# Finding a crystal with a given change in volume per atom among point defects in crystals that contain antimony

The task is to find, among 13 point defects in crystals that contain antimony, one with a change in volume per atom of 1.075 %, within 0.100 %. Candidates are calculated one after another with SevenNet-l3i5+D3(BJ) in SevenNet.

From earlier calculations we already know the distance to the site's neighbours of every candidate, as the following table shows.

| candidate | crystal structure | defect | mean distance to neighbours (Å) |
|---|---|---|---|
| Sn2Sb2Te5 | Cm | Bi-doped, cell of 36 atoms | 3.200 |
| Ag3SbS3 | R3c | Pb-doped, cell of 28 atoms | 2.727 |
| Sb2AsS2 | C2/m | Mn-doped, cell of 30 atoms | 2.517 |
| Sb4AsPS4 | Cm | Se-doped, cell of 30 atoms | 2.761 |
| BiSb3Te5Se | R3m | P-doped, cell of 30 atoms | 2.661 |
| Sb2Se3 | Pnma | I-doped, cell of 40 atoms | 3.124 |
| KHgSb | P6_3/mmc | 25% Se | 2.829 |
| AlSb | I-4m2 | 6.25% Sn, −1.5% biaxial strain in the (001) plane | 2.828 |
| SbI3 | R-3 | Te-doped, cell of 32 atoms | 2.873 |
| AlIn2SbP2 | P3m1 | Ru-doped, cell of 36 atoms | 2.274 |
| InSb | wurtzite | 12.5% Te | 2.937 |
| BiSb3Se6 | R3m | 16.7% P | 2.714 |
| Sb4S4I3Br | Pm | As-doped, cell of 24 atoms | 2.698 |

We can use a trend from earlier results for point defects in crystals that contain antimony: those with a larger distance to the site's neighbours mostly show a larger change in volume per atom.

We start with Ru-doped AlIn2SbP2, which gives -2.408 %. The result is too low. Going to a larger distance to the site's neighbours leads us to AlSb with 6.25% Sn (distance to the site's neighbours 2.828 Å), with a result of 1.030 %. That is within the tolerance, so the search ends with this crystal.